Here, 13 crystals of four elements are candidates, and the task is to find one whose minimum direct gap is 1.67 eV, within 0.09 eV. Minimum direct gap is calculated for each in turn with TASK in VASP 6.6.1. Before these calculations, all structures were relaxed with r2SCAN.

Each candidate's mean atomic mass is known beforehand and shown in the table below.

| candidate | structure | mean atomic mass (u) |
|---|---|---|
| LuScC3N6 | Cm | 31 |
| AlGaSbAs | P3m1 | 73 |
| LuYV2O8 | I-4 | 41 |
| Ga3InAs2P2 | P3m1 | 67 |
| ZrTiGe2O8 | Immm | 34 |
| Ca2ZrTiO6 | P4/mmm | 32 |
| AlIn2AsP2 | P3m1 | 66 |
| Ca2GaCuTe4 | I-42m | 90 |
| Al2InAsP2 | Cm | 51 |
| ZnCdHgTe3 | Imm2 | 127 |
| MgInAsSe | R3m | 73 |
| MgCu2SnS4 | I-4 | 50 |
| Mg3Si2GeP6 | C2 | 32 |

Earlier results for crystals of four elements show that those with a higher mean atomic mass mostly have a smaller minimum direct gap, and this guides the choice.

First, Ca2ZrTiO6 is calculated, giving 2.82 eV. AlIn2AsP2 follows, as its mean atomic mass of 66 u is higher and the last result was too high. The result is 2.19 eV. Using a straight line through the last two results, the target mean atomic mass is about 94 u. Among the remaining candidates Ca2GaCuTe4 is closest, at 90 u, and yields 1.68 eV. The search is complete, since this crystal's result is within the tolerance.